In this part I wanted to find out which of 10 crystals of space group P3m1 has an elastic constant C44 of 6.7 GPa, within 0.4 GPa. I calculated the elastic constant C44 for one candidate at a time with PBE+D3(BJ) in the unnamed code. The following table shows the volume per atom of the candidates, as known from earlier calculations.

```
candidate	volume per atom (Å³)
Sn2SeS3	23.3
ZrTiSe2S2	21.1
Ge2Se3S	21.6
Ga3InSe2S2	24.2
NaInI4	34.6
Al4Te2SeS	26.6
Re2SeS3	17.4
ZrNb2SnS8	20.2
Ta3NbSeS7	18.7
NbWTeS3	19.2
```

I chose the next candidate based on earlier results for crystals of space group P3m1, where a larger volume per atom usually comes with a lower elastic constant C44.

The search started with NbWTeS3, whose elastic constant C44 turned out to be 18.6 GPa. Since the result was above the target, I moved to a larger volume per atom and tried Al4Te2SeS (26.6 Å³), which gave 9.4 GPa. Because the result was too high, I looked for a larger volume per atom and chose NaInI4 at 34.6 Å³. I got 6.7 GPa. This crystal is the one I was looking for, so the search ended there.